Calculations in GPAW with HSE06@PBE are used here. They should find the strain along [111] under uniaxial stress at which PbSe (rock salt) reaches a band gap of 0.662 eV, within 0.010 eV. Before these calculations, the crystal structures had been relaxed with another method, PBE. For this search, the available settings are -3, -2, -1 and 0 %. Values in between cannot be calculated.

The search begins at 0 %, with a result of 0.757 eV. Because the first run sat at the end of the range and came out too high, only one side can be searched. -2 % is tried next. It yields 0.565 eV. Next comes a linear estimate. The last two runs point to about -1.0 %. At -1 %, the closest setting, the result is 0.661 eV. Close enough. The target of 0.662 eV is reached, and the search ends after three runs.

The table below lists every run described above, in the order in which it was made.

```
strain (%)  band gap (eV)
0                   0.757
-2                  0.565
-1                  0.661
```